The question here is which thickness of a hydrogen-capped film with (111) faces gives C (diamond) an ionisation energy of 3.413 eV, within 0.020 eV. I calculated it with r2SCAN in GPAW. I have 4.1, 10.3, 16.5 and 22.6 Å to choose from when setting up runs, and nothing in between.

I began with 16.5 Å and got 3.467 eV.

That is too high, and one run does not show which way to go, so I tried 4.1 Å. It gives 4.152 eV.

Moving that way made it worse, so I went to the other side, to 22.6 Å, and got 3.413 eV.

That is close enough to 3.413 eV, so I ended the search here.